Search over the strain along [001] under uniaxial stress for a desired volume per atom of GeO2 (rutile)

This search looks for the strain along [001] under uniaxial stress that brings the volume per atom of GeO2 (rutile) to 9.419 Å³, with a tolerance of 0.006 Å³, using PET-OMAD-S calculations run in UPET 0.3.1. The calculations are restricted to the following settings: -4.5, -3, -1.5 and 0 %.

The initial setting is -3 %, and it gives 9.341 Å³. With the value too low, the choice of the next setting follows from the fact that stretching a crystal usually gives it more volume. Accordingly, 0 % is tried next, and it yields 9.421 Å³. This is within the tolerance, and the search ends with two runs in total. If the runs are interpolated, 9.419 Å³ itself corresponds to roughly -0.07 %.